# Minimum direct gap of TaNbAl2O8 (Cm) as a function of biaxial strain in the (010) plane

The task is to determine the biaxial strain in the (010) plane that brings the minimum direct gap of TaNbAl2O8 (Cm) to 3.80 eV, allowing a deviation of 0.01 eV. Each run is a PBE calculation in VASP. Consider only -2, -1, 0, +1 and +2 %, since runs at any other setting are not possible here.

We begin at -1 % and obtain 3.88 eV. This is too high. One run does not show which direction lowers the value, so a second run is made at 0 %. It gives 3.84 eV. A straight line through the last two runs reaches the target at about +1.0 %. The nearest available setting is +1 %, which gives 3.82 eV. The line through the two most recent results meets the target at roughly +2.0 %. Rounded to an available setting, this is +2 %, giving 3.80 eV. The result is within the tolerance of the target value, so no further run is needed. The search took four runs.